The task is to find, among 15 crystals of two elements, a crystal with a Sommerfeld coefficient of 4.225 mJ/(K²·mol of atoms), to within 0.600 mJ/(K²·mol of atoms). Each candidate is calculated separately with PBEsol+DMFT in w2dynamics. All structures had been relaxed beforehand with PBEsol. DMFT describes the paramagnet at 600 K.

Known values of the maximum instantaneous d-shell moment from earlier calculations are given for all candidates in the table below.

```
candidate    structure  max. instantaneous moment of a d shell (μB)
CuS        zinc blende                                        0.556
In4Ni           I4_1/a                                        0.956
MnCo              R-3m                                        2.220
NbAs           WC type                                        1.728
Cr5Co             Cmmm                                        2.056
NbS          NiAs type                                        1.687
CrRh3       Cu3Au type                                        2.623
CoNi2        CdI2 type                                        1.655
CrB2            P6/mmm                                        2.035
NbCo2      cubic Laves                                        1.752
MnCr5             Cmmm                                        1.985
MnAl2           P4/mmm                                        2.177
Fe3Sn       Cu3Au type                                        2.296
TiPd              Pmma                                        1.675
Zn6Mo            Fm-3m                                        1.708
```

The search is guided by earlier results for crystals of two elements: where the maximum instantaneous d-shell moment is larger, the Sommerfeld coefficient is mostly larger too.

The search begins with MnCo, which gives 7.772 mJ/(K²·mol of atoms). The result exceeds the target. We pick a crystal with a smaller maximum instantaneous d-shell moment, MnCr5 at 1.985 μB, and obtain 2.603 mJ/(K²·mol of atoms). The last two results, joined by a straight line, point to a maximum instantaneous d-shell moment near 2.059 μB. Running Cr5Co, whose maximum instantaneous d-shell moment of 2.056 μB is the nearest among those left, gives 9.143 mJ/(K²·mol of atoms). The value is too high. CrB2, with a smaller maximum instantaneous d-shell moment of 2.035 μB, comes next and gives 4.403 mJ/(K²·mol of atoms). This crystal meets the target of 4.225 mJ/(K²·mol of atoms), and the search stops here.